Task: find the share of La replaced by Y at which LaAlO3 (cubic perovskite) has a density of 6.60 g/cm³ ± 0.06 g/cm³, using PBEsol in the unnamed plane-wave code. Only 0, 25, 50, 75 and 100 % are available as settings for the runs.

At 100 %, the first result is 5.48 g/cm³. Since the first run, at an extreme setting, came out too low, the search can only move in one direction. 75 % is next and yields 5.78 g/cm³.

A straight line through the last two results points to roughly 7 %. We take 0 %, the nearest setting available, and get 6.62 g/cm³. The result is close enough to 6.60 g/cm³, and the search ends here.